A target volume per atom among crystals that contain chromium

Using PBE in VASP 6.6.1, we calculate the volume per atom of 13 crystals that contain chromium one at a time until one comes to 17.5 Å³, within 0.5 Å³.

The candidates and their known mean atomic masses are as follows.

```
candidate	structure	mean atomic mass (u)
TbMn11Cr	Imm2	63
Dy3Zr7Cr3As3	P-62m	94
KLaCrO4	I4mm	42
TiCr2Ga6	C222	63
SrCr2Sn3	P2_12_12	91
Cr3Al4Ni9	P4/mmm	50
CrNiP	Pnma	47
PrDy2CrS6	Cmc2_1	71
CrRuCN	R3m	45
Cr3AuGe6	C2/m	79
Nb10Cr3Si	P6_3/mmc	80
LaMnCrGe2	I-4m2	78
CrFe2CoNi8	P4/mmm	58
```

Among crystals that contain chromium, a higher mean atomic mass has mostly gone together with a larger volume per atom in earlier results, and we use this to choose.

We start with TbMn11Cr, whose volume per atom comes out as 12.4 Å³.

The result lies below the target. We therefore move to Nb10Cr3Si, with a higher mean atomic mass of 80 u, and obtain 17.2 Å³.

This is the crystal we were looking for, and the search ends here.